This brief searches 10 crystals of the CsCl type that contain platinum for a density of states near the Fermi level of 1.432 states/eV per atom within 0.050 states/eV per atom. Candidates are calculated one by one with PBE in FLEUR. The geometries used were relaxed with PBEsol in advance. Listed below is the mean atomic mass of each candidate, known beforehand.

| candidate | mean atomic mass (u) |
|---|---|
| TiPt | 121 |
| HfPt | 187 |
| NiPt | 127 |
| PtIr | 194 |
| CoPt | 127 |
| ScPt | 120 |
| AlPt | 111 |
| InPt | 155 |
| FePt | 125 |
| PtSi | 112 |

Earlier results suggest that, within crystals of the CsCl type that contain platinum, the density of states near the Fermi level is mostly higher where the mean atomic mass is higher. This informs the next choice. The first candidate is AlPt, with a density of states near the Fermi level of 0.331 states/eV per atom. That is too low. The next candidate has a higher mean atomic mass: InPt (155 u), which gives 0.366 states/eV per atom. The result falls short, so a higher mean atomic mass is tried: PtIr, at 194 u, gives 1.482 states/eV per atom. The search ends with this crystal, which meets the target after three runs.